For Sc2TaVO8 (I-4), we seek the biaxial strain in the (001) plane at which the volume per atom equals 10.91 Å³ within 0.03 Å³, using PET-MAD-S 1.6 calculations in UPET 0.3.1. For reference, the available settings are -1.5, 0, +1.5 and +3 %, and no others.

A first run is made at 0 %. The result is 10.71 Å³. The current value is too low. From physics, stretching a crystal usually gives it more volume, so the search steps to +1.5 %. This gives 10.92 Å³. With this, the target of 10.91 Å³ is reached within the tolerance, and no further runs are needed. An interpolation between the runs places an exact value of 10.91 Å³ at roughly +1.43 %.